Exercise: choosing from magnesium-doped crystals that contain oxygen by change in volume per atom

Out of 15 magnesium-doped crystals that contain oxygen, the aim was to find one with a change in volume per atom of -2.44 %, allowing 0.20 %. Candidates were calculated one after another with PBE in VASP.

From earlier calculations, the distance to the site's neighbours was available for all candidates, as shown here.

```
candidate	crystal structure	defect	mean distance to neighbours (Å)
Li3PO4	Pmn2_1	Mg-doped, cell of 32 atoms	2.08
InCu7O4	C2/m	Mg-doped, cell of 24 atoms	1.95
NaLiTa2O6	R3	Mg-doped, cell of 40 atoms	2.19
Zn2Al3GaO8	R-3m	Mg-doped, cell of 28 atoms	1.97
LiTa2AgO6	R3	Mg-doped, cell of 40 atoms	2.18
NaBiO3	R-3	Mg-doped, cell of 30 atoms	2.21
AlGa2InO6	R3	Mg-doped, cell of 40 atoms	2.10
Al3InO6	R3	Mg-doped, cell of 40 atoms	2.13
ZnO	rock salt	Mg-doped, cell of 32 atoms	2.14
Li2ZrMoO6	R3	Mg-doped, cell of 40 atoms	2.02
Cu5Ag3O4	P2/m	Mg-doped, cell of 24 atoms	1.92
Na2TaNbO6	R3	Mg-doped, cell of 30 atoms	2.22
Na2BiSbO6	R3	Mg-doped, cell of 40 atoms	2.32
ScAlO3	R3c	Mg-doped, cell of 40 atoms	2.07
GaIn3O6	R3	Mg-doped, cell of 40 atoms	2.13
```

Among magnesium-doped crystals that contain oxygen, earlier results showed that the change in volume per atom was mostly smaller where the distance to the site's neighbours was larger. The search followed this trend.

A first run was made for Mg-doped InCu7O4, giving -0.41 %.

The last value exceeded the target, so Mg-doped Li3PO4, with its larger distance to the site's neighbours of 2.08 Å, was calculated next, giving 3.86 %.

For Mg-doped Li3PO4, the result went the wrong way despite the rule of thumb. Clearly distance to the site's neighbours was not all that mattered, and the search continued. Being too high, the result led to the choice of Mg-doped Na2BiSbO6, a crystal with a larger distance to the site's neighbours of 2.32 Å, which yielded -2.37 %.

The value was close enough to -2.44 %, and the search stopped with this crystal.